# Target mean nearest-neighbour distance for TiCo3Ir3Mo (P-4m2): search over biaxial strain in the (001) plane

Using UPET 0.3.1 with PET-MAD-S 1.6, we vary the biaxial strain in the (001) plane for TiCo3Ir3Mo (P-4m2) until its mean nearest-neighbour distance comes to 2.6114 Å, within 0.0005 Å. Runs are possible only at -1, 0, +1 and +2 %, so the answer is limited to these settings.

We start at +1 % and obtain 2.6129 Å.

The current result is too high, and stretching a crystal usually moves its atoms apart. The search accordingly continues with 0 % and obtains 2.6103 Å. Neither 0 % nor +1 % meets the tolerance, although the target of 2.6114 Å lies between their results and the two settings are neighbours. The closest result is 2.6103 Å, from 0 %. Drawing a straight line between both results gives about +0.4 % for the target.